This search runs through 10 crystals that contain copper to find a minimum direct gap of 0.692 eV, allowing 0.060 eV. Calculations with optB88-vdW in VASP 6.6.1 are done for one crystal at a time. Relaxation of the structures was done separately, with PBE+D3(BJ), before the present calculations. For all candidates, the mean atomic mass is known in advance. The values are as follows.

\begin{tabular}{lrr}
\hline
candidate & structure & mean atomic mass (u) \\
\hline
AlCuI3Br & Cm & 92 \\
ScCuCl4 & P2/m & 42 \\
InCuI3Br & Cm & 106 \\
CuBiCl4 & C2/m & 69 \\
CuCl & P4\_2/ncm & 49 \\
ScCuI3Br & Cm & 95 \\
AlCuCl4 & P2/m & 39 \\
YCuCl4 & P2/m & 49 \\
InCuCl4 & P2/m & 53 \\
GaCuCl4 & P2/m & 46 \\
\hline
\end{tabular}

Among crystals that contain copper, a higher mean atomic mass has mostly gone with a smaller minimum direct gap in earlier results. The choice of candidates follows this. InCuI3Br is calculated first and gives a minimum direct gap of 0.379 eV. Since the value is too low, the search moves to a lower mean atomic mass. ScCuI3Br, with 95 u, gives 0.460 eV. A straight line through the two most recent points reaches the target at a mean atomic mass of roughly 63 u. The nearest candidate left is CuBiCl4, at 69 u, and its result is 0.692 eV. The calculation for CuBiCl4 gives 0.692 eV, which meets the target.